The aim of this series is to determine at which biaxial strain in the (0001) plane the maximum zone-centre phonon frequency without LO shift of ZrTiSe2S2 (P3m1) reaches 351.80 cm⁻¹, within 1.00 cm⁻¹. Calculations with PBE+D3(BJ) in GPAW are used to answer this. Runs are possible at -3, -2, -1 and 0 % and at no other settings.

The initial run was made at 0 % and produced 343.53 cm⁻¹. The starting setting was the most extreme one available. Its value fell short of the target. Settings on the far side do not exist, so the search moved the other way. With -1 %, the value is 351.33 cm⁻¹. This value agrees with the target of 351.80 cm⁻¹ within the tolerance, and the search ends here.